Here the mean nearest-neighbour distance of Si5GeC6 (P3m1) should come out at 1.84 Å, within 0.01 Å. The unknown is the biaxial strain in the (0001) plane. We search for it with PBEsol runs in GPAW. We can only run the calculations at -4.5, -3, -1.5 and 0 %.

At 0 %, the starting point, the value is 1.90 Å. The current value is too high. It is known that stretching a crystal usually moves its atoms apart. This points towards -3 %, which gives 1.86 Å. A linear estimate from the last two points puts the target near -4.5 %. We run at -4.5 %, the closest setting on offer, and get 1.84 Å. This is close enough: 1.84 Å at -4.5 %. The search is over after three runs.